Target: a pressure of −3.6 GPa for ZnSe (zinc blende), within 0.2 GPa, reached by adjusting the volume per atom. Method: r2SCAN+D4, in VASP 6.6.1. The possible settings for a run are limited to 21.391, 22.757, 23.213, 23.667 and 24.122 Å³, so the answer has to be found among these values.

A first calculation at 23.667 Å³ returns −3.0 GPa.

Because a smaller volume means a higher pressure, a result that is too high tells us which side to search next. The protocol takes 24.122 Å³ and obtains −4.0 GPa. No available setting meets the target. The neighbouring settings 23.667 Å³ and 24.122 Å³ give results on either side of −3.6 GPa, yet both fall outside the tolerance. Of the two, 24.122 Å³ comes closest at −4.0 GPa, and linear interpolation places the target at about 23.94 Å³.